Selection from sheets that contain antimony on the basis of ionisation energy

The aim was to find which of 8 sheets that contain antimony has an ionisation energy of 5.73 eV to within 0.09 eV. Candidates were calculated one after another with CP2K 2026.2 at the LDA level.

The following table lists the candidates together with their band gap, taken from earlier calculations.

| candidate | form | band gap (eV) |
|---|---|---|
| Bi2Sb2Te5S | single layer | 0.6 |
| InSbTe2Se | single layer | 0.5 |
| SbBrO | single layer | 1.6 |
| Ge2Sb2Se5 | 2 layers | 0.2 |
| BiSbCl6 | single layer | 2.7 |
| Bi5SbTe9 | 2 layers | 0.5 |
| BiSbBr2O2 | single layer | 1.7 |
| PbSb2Te4 | 2 layers | 0.4 |

The choice of the next candidate was based on earlier results for sheets that contain antimony, according to which a larger band gap is mostly accompanied by a higher ionisation energy.

For SbBrO, the first candidate, the ionisation energy was calculated as 7.15 eV.

A crystal with a smaller band gap was required, since the result was too high. For Ge2Sb2Se5, with 0.2 eV, the calculation yielded 4.89 eV.

According to a linear estimate, the target corresponded to a band gap of about 0.7 eV. The next candidate was Bi2Sb2Te5S (0.6 eV), which gave 5.23 eV.

The search did not yield the wanted crystal. According to the rule followed and the results collected, its band gap should lie between 0.6 eV and 1.6 eV. No candidate that remains untried has a band gap in this interval. The closest result was obtained for Bi2Sb2Te5S, for which 5.23 eV was computed.